Which of 12 crystals that contain arsenic has a mean nearest-neighbour distance of 2.4704 Å, within 0.0080 Å? We calculate the mean nearest-neighbour distance one candidate at a time with GFN1-xTB in tblite 0.8.0. Here are the candidates with their known mean atomic masses:

```
candidate          mean atomic mass (u)
Al2GaAsP2 (Imm2)                     43
Al4Ga2As5P (Cm)                      54
Ga4In2As3P3 (Cm)                     69
Al4AsP3 (P-43m)                      34
In7As2P5 (Imm2)                      79
AlGa3As3N (Pm)                       59
Al3GaInAs3P2 (Cm)                    55
AlGa3SbAs3 (Cm)                      73
Al2Ga2InAs4P (Cm)                    64
In4AsP3 (Pmm2)                       78
Al4As3P (P6_3mc)                     45
AlIn3AsP3 (P3m1)                     67
```

We choose candidates with one rule in mind: in earlier results for crystals that contain arsenic, those with a higher mean atomic mass mostly had a larger mean nearest-neighbour distance.

The first candidate is AlIn3AsP3, with a mean nearest-neighbour distance of 2.5117 Å.

That result is too high, so a crystal with a lower mean atomic mass comes next: AlGa3As3N, whose mean atomic mass is 59 u. It gives 2.2453 Å.

A linear estimate based on the last two results gives a mean atomic mass of about 66 u. The closest remaining candidate, Al2Ga2InAs4P with 64 u, gives 2.4154 Å.

The search comes up empty this time. Every result so far, together with the rule we followed, points to a mean atomic mass between 64 u and 67 u for the wanted crystal. Yet no untried candidate has a value in that window. AlIn3AsP3 came closest, with 2.5117 Å.